Which of these 11 crystals that contain copper has a mean nearest-neighbour distance of 2.479 Å, within 0.007 Å? I calculated the mean nearest-neighbour distance one candidate at a time with MACE-MPA-0 in MACE 0.3.16. Each candidate's mean atomic mass is already available. The list:

```json
[
  {"candidate": "NiCuAgSn (P2_1/m)", "mean atomic mass (u)": 87.2},
  {"candidate": "AlCuRu (Imma)", "mean atomic mass (u)": 63.9},
  {"candidate": "Sr3Cu2O5 (Immm)", "mean atomic mass (u)": 47.0},
  {"candidate": "CrFeNiCu (P4mm)", "mean atomic mass (u)": 57.5},
  {"candidate": "CuMo2 (fluorite)", "mean atomic mass (u)": 85.1},
  {"candidate": "Al3CoNiCu (Pm)", "mean atomic mass (u)": 43.7},
  {"candidate": "Al2CuRu3 (P4/mmm)", "mean atomic mass (u)": 70.1},
  {"candidate": "Al2CuRh (Heusler)", "mean atomic mass (u)": 55.1},
  {"candidate": "InNi2Cu (P4/mmm)", "mean atomic mass (u)": 73.9},
  {"candidate": "Co4NiCu (Cm)", "mean atomic mass (u)": 59.7},
  {"candidate": "Al2Cu3Ag3 (R-3m)", "mean atomic mass (u)": 71.0}
]
```

The choice leans on earlier results for crystals that contain copper, where a higher mean atomic mass has mostly meant a larger mean nearest-neighbour distance.

I started with InNi2Cu, which gives a mean nearest-neighbour distance of 2.634 Å. That's too high, so next is a crystal with a lower mean atomic mass: Co4NiCu, at 59.7 u. It gives 2.453 Å. A straight line through the last two results puts the target at a mean atomic mass of about 61.7 u. Among the remaining candidates, AlCuRu comes nearest, at 63.9 u. It gives 2.479 Å. This crystal fits the target of 2.479 Å. The search ends here.